Search among crystals of space group Imm2 for a target band gap

The task is to find which of 11 crystals of space group Imm2 has a band gap of 1.13 eV, to within 0.06 eV. The band gap is calculated for one candidate at a time with B3LYP in VASP 6.6.1. The crystal structures were relaxed beforehand with r2SCAN. The mean atomic mass of each candidate is already known and is listed below.

\begin{tabular}{lr}
\hline
candidate & mean atomic mass (u) \\
\hline
In4Cu4Se7S & 81 \\
In4Cu4SeS7 & 64 \\
In4Cu4Se5S3 & 75 \\
In3As2P & 88 \\
Ga3As2P & 65 \\
Al3As2P & 44 \\
Hg3TeSeS & 140 \\
AlIn2P3 & 58 \\
Cd3TeSeS & 96 \\
AlIn2As3 & 80 \\
AlIn2Sb3 & 104 \\
\hline
\end{tabular}

The selection draws on earlier results for crystals of space group Imm2, in which a higher mean atomic mass has mostly been accompanied by a smaller band gap.

1. First candidate: In3As2P, giving a band gap of 0.88 eV.
2. Next comes AlIn2As3, chosen for its lower mean atomic mass of 80 u because the last result was too low, and it yields 1.32 eV.
3. The straight line through the two latest results meets the target at a mean atomic mass of about 83 u. Among the remaining crystals In4Cu4Se7S, with 81 u, is closest, and its result is 1.09 eV.

The result lies within tolerance of the target of 1.13 eV, so the search closes with this crystal.